### Mg2NF (I4_1/amd): finding the biaxial strain in the (110) plane that gives a target in-plane stress

At which biaxial strain in the (110) plane does the in-plane stress of Mg2NF (I4_1/amd) come to 3.408 GPa, within 0.400 GPa? This is determined here by calculations with PET-OMat-S, carried out in UPET 0.3.1. Runs can be performed at -2, -1, +1 and +2 %, and at no settings in between.

We start at -2 %, where the calculation yields -4.868 GPa.

At this point the result is too low. It is known that more stretching needs more tensile stress. This points the search toward +1 %, where the value is 2.307 GPa.

The result moved toward the target without reaching it, and we continue to +2 %, which yields 4.492 GPa.

Both neighbouring settings, +1 % and +2 %, miss the tolerance, although the target of 3.408 GPa lies between their results. The search therefore reports +2 % as the closest, with 4.492 GPa. Interpolating linearly between the two results gives an estimate of about +1.5 %.